Which of 13 crystals with the Heusler structure has a minimum optical phonon frequency of 170 cm⁻¹, within 4 cm⁻¹? The search answers this by calculating one candidate at a time with PET-OMat-S in UPET. Earlier calculations give the volume per atom for every candidate. They are listed below.

```
candidate  volume per atom (Å³)
NaLi2P                    15.21
Ni2CuMo                   12.27
TaNbAl2                   16.84
InNi2Ag                   14.71
Zr2HfGa                   20.56
AlOs2W                    14.67
AlRu2W                    14.35
Ca2HgSb                   28.22
Li2MnSn                   16.73
AgPd2Ru                   15.94
Li2CdPd                   15.41
TaAgIr2                   16.01
TaV2W                     15.24
```

The choice of candidates is guided by earlier results. For crystals with the Heusler structure, those with a larger volume per atom mostly have a lower minimum optical phonon frequency.

Candidate 1 is Zr2HfGa, with a minimum optical phonon frequency of 106 cm⁻¹. The target is higher than this. A smaller volume per atom is needed. AlRu2W, with 14.35 Å³, yields 149 cm⁻¹. The result is too low. So the search turns to a smaller volume per atom. The choice is Ni2CuMo, at 12.27 Å³. Its result is 168 cm⁻¹. This is within the tolerance. This crystal is the one sought.